### Finding the biaxial strain in the (100) plane that gives Ag5Cl4F (I4/mmm) the wanted mean nearest-neighbour distance

At which biaxial strain in the (100) plane does the mean nearest-neighbour distance of Ag5Cl4F (I4/mmm) reach 2.5037 Å, within 0.0008 Å? We answer this with PET-OMAD-S calculations in UPET. The workflow accepts only 0, +1, +2 and +3 % as settings, so the answer has to come from this list.

We begin with +3 %, which gives 2.4924 Å. Our first run sits at an extreme setting, and its value comes out too low. Only settings on one side remain, so we try +1 % next, which gives 2.5032 Å. This lies within the tolerance, so the search stops here after two runs.